Setting the mean nearest-neighbour distance of Sr (fcc) by varying the pressure

The task is to find the pressure at which Sr (fcc) has a mean nearest-neighbour distance of 4.079 Å, to within 0.008 Å. Each run uses PET-OMAD-S in UPET. Runs can only be done at 0, 0.5, 1 and 1.5 GPa. Nothing in between is available.

We start at 0 GPa and obtain 4.189 Å. So far the result is too high. It is known that pressure usually brings the atoms closer together. This points to 1 GPa as the next setting, and it gives 4.082 Å. This meets the tolerance, which ends the search after two runs.